The goal is a minimum direct gap of 5.2 eV, within 0.1 eV, among 12 crystals that contain nitrogen. The candidates are calculated one by one with WC in FLEUR MaX-R8.1. Before these calculations, all structures were relaxed with PBEsol.

The mean atomic mass is already known for every candidate and is listed below.

| candidate | structure | mean atomic mass (u) |
|---|---|---|
| GaAlN2 | P-6m2 | 31 |
| YScN2 | P3m1 | 40 |
| AlGa2N3 | P-3m1 | 35 |
| YSc3GaN5 | R3m | 36 |
| MgSiN2 | R-3m | 20 |
| Sc3GaIn2N6 | P3m1 | 43 |
| GaInN2 | R-3m | 53 |
| Sc3Al2N5 | C2/m | 26 |
| GaN | wurtzite | 42 |
| AlGaInN3 | P3m1 | 42 |
| Sc6InN7 | R-3m | 34 |
| Sc5InN6 | C2/m | 35 |

The choice is guided by a pattern seen in earlier results for crystals that contain nitrogen: a higher mean atomic mass mostly comes with a smaller minimum direct gap. The first candidate is Sc6InN7, and its minimum direct gap comes out as 1.1 eV. Below target. The next choice is MgSiN2, with a lower mean atomic mass of 20 u. Its result is 5.2 eV. This crystal meets the tolerance, and the search closes after two runs.